Which biaxial strain in the (0001) plane brings the strain normal to the plane of LaMg2TaO6 (R-3) to 0.723 %, within 0.100 %? Calculations with PBEsol, carried out in VASP 6.6.1, settle this. Calculations can be run only at the settings -2, -1, +1 and +2 %.

We begin at -2 %. The result is 1.479 %.
The value so far is too high. It is known that a crystal that is stretched in a plane usually gets thinner across it. The next setting is therefore -1 %, on the side this points to. It gives 0.724 %.
The result falls within the tolerance around the target. The search is complete after two runs.